### Which biaxial strain in the (0001) plane brings Sc2GaIn2N5 (R3m) to the desired volume per atom

At which biaxial strain in the (0001) plane does the volume per atom of Sc2GaIn2N5 (R3m) reach 11.29 Å³, within 0.02 Å³? To answer this I ran calculations with LDA in VASP. Only the settings -0.75, 0, +0.75 and +1.5 % can be run, and no values in between.

At 0 %, the first calculation gave 11.12 Å³. It is known that stretching a crystal usually gives it more volume. As the value was too low, the next run used +0.75 %, and the result was 11.24 Å³. Since the last step helped but did not go far enough, I continued to +1.5 %, which gave 11.36 Å³. The target of 11.29 Å³ falls between the results for the neighbouring settings +0.75 % and +1.5 %. Since neither result is within the tolerance, no setting qualifies. The best available is +0.75 %, with 11.24 Å³, and a linear estimate between the two results gives about +1.06 %.

Below is a table of all the runs mentioned, kept in their original order.

<table>
<tr><th>strain (%)</th><th>volume per atom (Å³)</th></tr>
<tr><td>0</td><td>11.12</td></tr>
<tr><td>0.75</td><td>11.24</td></tr>
<tr><td>1.5</td><td>11.36</td></tr>
</table>